## Search among crystals of space group P2/m for a specified density

Question: which of 11 crystals of space group P2/m has a density of 4.81 g/cm³, within 0.04 g/cm³? The density is calculated for one candidate at a time with r2SCAN+D3(BJ)-ATM in the unnamed code.

Known values of mean atomic mass for all candidates are given in the following table.

| candidate | mean atomic mass (u) |
|---|---|
| ZrHfSe4 | 98 |
| ZrSi3O8 | 25 |
| TaPBr8 | 85 |
| TaAsBr8 | 90 |
| TaBiBr8 | 103 |
| SnSeS | 77 |
| ZrHfS4 | 66 |
| TaSnS4 | 71 |
| ScSbTe3 | 110 |
| ZrPtS4 | 69 |
| NbSnS4 | 57 |

Among crystals of space group P2/m, a higher mean atomic mass has mostly gone with a higher density in earlier results, and the search uses this as a guide.

A first calculation for TaBiBr8 returns 5.26 g/cm³.

The value is above target. A lower mean atomic mass should help, so TaPBr8 (mean atomic mass 85 u) was run next and gives 4.82 g/cm³.

Since this crystal fits, the search stops after two runs.